Here the task is to pick, out of 10 crystals that contain caesium, one whose band gap is 2.786 eV, within 0.300 eV. Each candidate is run separately with rSCAN in VASP. All calculations start from structures already relaxed with r2SCAN.

Below is the mean atomic mass of each candidate, which is known in advance.

```
candidate      structure  mean atomic mass (u)
CsLaTi2O6         P4/mmm                  46.4
Cs2NaYCl6         P4/mmm                  59.0
Cs2PdC2            P-3m1                  79.3
CsKAl2F8           P-4m2                  31.5
CsBi2        cubic Laves                 183.6
CsAlF4             I-4m2                  39.3
Cs4CdNi3F12         R-3m                  52.4
Cs2NaYCl6          Fm-3m                  59.0
CsLaPb2O6         P4/mmm                  78.2
CsRbNi2Cl6         P-6m2                  54.8
```

To pick the next candidate, it helps that earlier results for crystals that contain caesium show the band gap mostly falling as the mean atomic mass rises: a higher mean atomic mass tends to mean a smaller band gap.

1. The first candidate is CsKAl2F8, and its band gap comes out as 7.474 eV.
2. To bring the value down, Cs2PdC2 is next, as its mean atomic mass is higher (79.3 u). The result is 1.843 eV.
3. A straight line through the last two results puts the target at a mean atomic mass of about 71.3 u. Of those left, CsLaPb2O6 comes nearest (78.2 u), and it gives 0.000 eV.
4. That moved away from the target for CsLaPb2O6, so the rule based on mean atomic mass clearly has limits. Since the result is below the target, I picked CsAlF4, with a lower mean atomic mass of 39.3 u, and got 7.625 eV.
5. Since the result is above the target, I picked Cs2NaYCl6 (P4/mmm), with a higher mean atomic mass of 59.0 u, and got 2.920 eV.

With that, the search is over, since this crystal meets the target within tolerance.